Our question: which of 10 crystals of space group P2_1/c has a minimum direct gap of 0.63 eV, within 0.10 eV? We calculate the minimum direct gap for one candidate at a time, with PBE in Quantum ESPRESSO. Before we start, here is the formation energy of each candidate, taken from earlier calculations.

```
candidate  formation energy (eV/atom)
Na2ZnO2                        -1.347
CaBeS4                         -0.786
Sr2ZrHfO6                      -3.344
HfTiO4                         -3.224
Li2ZnO2                        -1.600
La2MgTiO6                      -3.262
HfSnO4                         -2.487
NaSb                           -0.333
Li2SO4                         -1.913
MgBeS4                         -0.646
```

We can use a trend seen in crystals of space group P2_1/c. Those with a higher formation energy mostly have a smaller minimum direct gap. Candidate one is La2MgTiO6, with a result of 3.26 eV. Too high, so the next pick has a higher formation energy. That is Na2ZnO2, at -1.347 eV/atom, and it comes out at 1.47 eV. From a straight line through the last two results, we expect the target near a formation energy of -0.448 eV/atom. Among those left, NaSb is nearest, with -0.333 eV/atom. There we get 0.60 eV. This crystal is the one we were looking for.